**Search among crystals of space group I4/mmm for a given linear thermal expansion coefficient at 300 K**

Which of 11 crystals of space group I4/mmm has a linear thermal expansion coefficient at 300 K of 28.84 ×10⁻⁶/K within 0.50 ×10⁻⁶/K? Linear thermal expansion coefficient at 300 K is calculated one candidate at a time with PBEsol in VASP. From previous calculations, the candidates have the following Debye temperatures:

\begin{tabular}{lr}
\hline
candidate & elastic Debye temperature (K) \\
\hline
TaSi2 & 545 \\
CuAuSn & 219 \\
Ba2SnO4 & 375 \\
SrAg2Ge2 & 273 \\
TaW2 & 346 \\
Rb2HgO2 & 172 \\
CaCo2Ge2 & 426 \\
LuNi2Si2 & 410 \\
Zr2TiN3 & 731 \\
Sc2AlN3 & 944 \\
Ba2ZrO4 & 403 \\
\hline
\end{tabular}

Earlier results for crystals of space group I4/mmm show that a higher Debye temperature mostly goes with a smaller linear thermal expansion coefficient at 300 K. This guides the choice of candidates.

The first candidate, Ba2ZrO4, gives 11.80 ×10⁻⁶/K.

Below the target, so a lower Debye temperature is tried next. Rb2HgO2, at 172 K, gives 28.79 ×10⁻⁶/K.

Close enough to 28.84 ×10⁻⁶/K, so this is the crystal sought.